# Screening crystals that contain cadmium by band gap

We look for a band gap of 1.862 eV, within 0.100 eV, among 11 crystals that contain cadmium. The candidates are calculated one after the other with HSE06@PBE, run in GPAW. These results rest on structures relaxed with PBEsol, which is another method than the one used here.

We start from what is known. The following table lists the mean atomic mass of each candidate.

| candidate | structure | mean atomic mass (u) |
|---|---|---|
| Cd4Se3S | Cm | 89.8 |
| InCd2AgS4 | Pmn2_1 | 72.0 |
| MgCdGe2O6 | R3 | 37.8 |
| MgZn4CdO6 | Cm | 41.2 |
| Be2CdN2 | P-3m1 | 31.7 |
| ZnCdSi2O6 | Cm | 33.0 |
| Mg4ZnCdO6 | P-3m1 | 30.9 |
| BeCdNCl | P3m1 | 42.7 |
| CsCdF3 | cubic perovskite | 60.5 |
| Na2Cd3SeS3 | R3m | 62.0 |
| ZnCd5SeS5 | P3m1 | 72.2 |

A trend from earlier results guides the choice. Among crystals that contain cadmium, those whose mean atomic mass is higher mostly have a band gap that is smaller. First in line is CsCdF3. The calculated band gap is 5.339 eV. We are above the target, so the next crystal should have a higher mean atomic mass. Cd4Se3S fits, with 89.8 u, and gives 1.536 eV. We are below the target, so the next crystal should have a lower mean atomic mass. ZnCd5SeS5 fits, with 72.2 u, and gives 1.674 eV. Too low. To bring the value up, we move to a lower mean atomic mass. The next candidate is InCd2AgS4 with 72.0 u, and it gives 1.803 eV. That is close enough to 1.862 eV, and the search ends with this crystal.